**Fe (bcc): adjusting the share of Fe replaced by Pd to reach a set maximum atomic spin moment**

The task in this exercise is to find the share of Fe replaced by Pd that brings the maximum atomic spin moment of Fe (bcc) to 2.889 μB, to within 0.003 μB, using r2SCAN as implemented in the unnamed plane-wave code. Calculations are available only at the following settings: 0, 3.12, 6.25 and 12.5 %.

We begin at 12.5 % and obtain 2.959 μB. Here the first result is too high, and it came from an extreme setting. That leaves settings on one side only. Taking 6.25 % next, we obtain 2.897 μB. The direction was right, the distance too short. Going on to 3.12 % yields 2.884 μB. Since 3.12 % and 6.25 % are neighbours and their results straddle 2.889 μB without either falling within the tolerance, no available setting fits. The best we can do is 3.12 %, at 2.884 μB. Drawing a straight line between the two results, the target is reached at about 4.3 %.